Among 10 crystals that contain tungsten, the search looks for a minimum direct gap of 1.67 eV, within 0.02 eV. Each candidate is calculated in turn with optB88-vdW in CP2K.

The volume per atom of each candidate, known from earlier calculations:

```
candidate   structure  volume per atom (Å³)
WMo3Se8          Pmm2                  21.4
WSeS            P-3m1                  20.0
WMoS4           P-3m1                  18.3
W2Se3S          P-3m1                  20.7
W2Mo2TeSe7         Pm                  22.3
W2Se3S           C2/m                  20.8
W2TeSe3          C2/m                  23.0
WMoTe4          P-3m1                  27.2
WTeSe          P6_3mc                  24.2
WN2             P-6m2                   9.7
```

Earlier results show a pattern for crystals that contain tungsten. Those with a larger volume per atom mostly have a smaller minimum direct gap, which guides the next pick. First: W2Se3S (C2/m), with a minimum direct gap of 1.36 eV. Too low. Next comes WSeS, with a smaller volume per atom of 20.0 Å³, giving 1.67 eV. That matches the target of 1.67 eV, so this is the crystal sought. The search ends after two runs.